Objective: identify which of 11 crystals of space group C2/m that contain sulfur has a density of 5.297 g/cm³, within 0.200 g/cm³. The density is calculated for one candidate at a time with rVV10 in the unnamed code. Each candidate is listed with its mean atomic mass, which does not need to be calculated.

```
candidate  mean atomic mass (u)
PtSnSe2S2                  89.3
HfPtS4                     83.6
SbS2                       62.0
H4C9SN2                    10.8
SiSBr2                     55.0
HfVS4                      59.6
SiSI2                      78.5
CoC2S2N2                   25.0
TaPt2S6                    84.8
HfTaNb2S8                  66.8
TaMo2S6                    62.8
```

Selection rule, valid for crystals of space group C2/m that contain sulfur: a higher mean atomic mass mostly indicates a higher density, according to earlier results.

Candidate 1: HfPtS4. Calculated density: 6.508 g/cm³. To lower the result, HfTaNb2S8 is chosen, whose mean atomic mass is lower (66.8 u). Its value is 5.404 g/cm³. This crystal meets the criterion, which concludes the search.